Which of 14 crystals of space group Pm has a maximum zone-centre phonon frequency without LO shift of 317.59 cm⁻¹, within 20.00 cm⁻¹, is determined by calculating the maximum zone-centre phonon frequency without LO shift for one candidate at a time with MACE-MPA-0 in MACE.

For each candidate, the volume per atom has been obtained in earlier calculations. The values are as follows.

| candidate | volume per atom (Å³) |
|---|---|
| Co2PdIrSi4 | 13.154 |
| Ti3CoSi4 | 13.882 |
| Ni3RuSi4 | 12.624 |
| LaGd3O6 | 15.013 |
| CoPtIr2Si4 | 14.053 |
| Co2NiRuGe4 | 13.944 |
| Sc2In3B3N8 | 11.441 |
| Mg4CdPdAs4 | 21.067 |
| FeCoNi2B4 | 7.859 |
| Al4Te2SeS | 29.128 |
| Pd3RuSi2Ge2 | 15.250 |
| NiAu2PtSi4 | 16.560 |
| MnCrB7C | 7.271 |
| NiPtRu2Ge4 | 15.286 |

The choice is guided by earlier results for crystals of space group Pm, in which a larger volume per atom mostly came with a lower maximum zone-centre phonon frequency without LO shift.

The maximum zone-centre phonon frequency without LO shift of NiPtRu2Ge4, taken first, comes out as 255.16 cm⁻¹. With the result too low, Ti3CoSi4 is calculated next, as its volume per atom of 13.882 Å³ is smaller. The value obtained is 412.00 cm⁻¹. A straight-line estimate through the last two results gives a volume per atom of about 14.727 Å³. The nearest remaining candidate, LaGd3O6 at 15.013 Å³, yields 535.19 cm⁻¹. The value obtained for LaGd3O6 moved in the wrong direction, so the volume per atom alone does not decide the outcome. Further candidates are calculated. A larger volume per atom is sought because the last value is too high. The candidate Pd3RuSi2Ge2 (15.250 Å³) is taken and gives 316.17 cm⁻¹. The target of 317.59 cm⁻¹ is met, so this is the crystal that was looked for.